# Crystals of the NiAs type: identification of a crystal with a target maximum zone-centre phonon frequency without LO shift

To identify a crystal with a maximum zone-centre phonon frequency without LO shift of 405.4 cm⁻¹ (tolerance 10.0 cm⁻¹) among 9 crystals of the NiAs type, candidates were calculated sequentially with CHGNet 0.3.0 in the chgnet package. Values of volume per atom for each candidate, from earlier calculations, are listed below.

```
candidate	volume per atom (Å³)
NbN	10.86
ZrN	12.23
ZnS	16.78
NiAs	14.37
RhSn	19.57
PdBi	23.22
CoSn	16.93
AuSn	24.01
IrSn	20.01
```

In earlier results for crystals of the NiAs type, volume per atom and maximum zone-centre phonon frequency without LO shift mostly change in opposite directions. Candidates are chosen accordingly. NiAs is calculated first and gives 194.0 cm⁻¹. Too low. Moving to a smaller volume per atom, the next run is NbN (volume per atom 10.86 Å³), with a result of 410.4 cm⁻¹. This is the required crystal. The search is complete after two runs.